vdW-DF-cx calculations in VASP are used to find the thickness of a film with (110) faces at which the density of states near the Fermi level of AlPt (CsCl type) equals 0.36 states/eV per atom to within 0.01 states/eV per atom. Before these calculations, all structures were relaxed with a different method, r2SCAN. Runs are available at 4.3, 6.5, 8.6 and 10.8 Å and at no other settings.

We begin at 8.6 Å and obtain 0.39 states/eV per atom. That is above the target. To learn which way to go we need a second point, and at 10.8 Å the result is 0.36 states/eV per atom. With this result inside the tolerance, we stop after two runs.